### Screening crystals that contain indium for a target minimum direct gap

Task: find which of 14 crystals that contain indium has a minimum direct gap of 1.42 eV, within 0.09 eV. Minimum direct gap calculated one candidate at a time with revTPSS in VASP. Input structures: relaxed with PBEsol.

Listed below: candidates and mean atomic mass (known beforehand).

| candidate | structure | mean atomic mass (u) |
|---|---|---|
| LaInO3 | P3m1 | 60 |
| GaIn2Sb3N6 | Cm | 62 |
| AlInBN3 | P2_1 | 32 |
| GaIn2As2P | Cm | 80 |
| ScInN2 | C2/m | 47 |
| In3AsP2 | P3m1 | 80 |
| AlGaIn2As4 | Pm | 78 |
| Al2InAsP2 | P3m1 | 51 |
| Ga2InB2P5 | I-4m2 | 43 |
| Sc3AlIn2N6 | Cm | 40 |
| AlIn2N3 | Imm2 | 50 |
| AlIn3O6 | Cm | 47 |
| LiInSe2 | R-3m | 70 |
| InB3N4 | P-43m | 25 |

The choice of candidates relies on earlier results for crystals that contain indium, in which a higher mean atomic mass has mostly come with a smaller minimum direct gap.

Began with AlInBN3, which gives 2.52 eV. Too high, so the search moves to a higher mean atomic mass. Al2InAsP2, with 51 u, gives 1.33 eV. That meets the target of 1.42 eV, so this crystal is the one looked for. Stopped after two runs.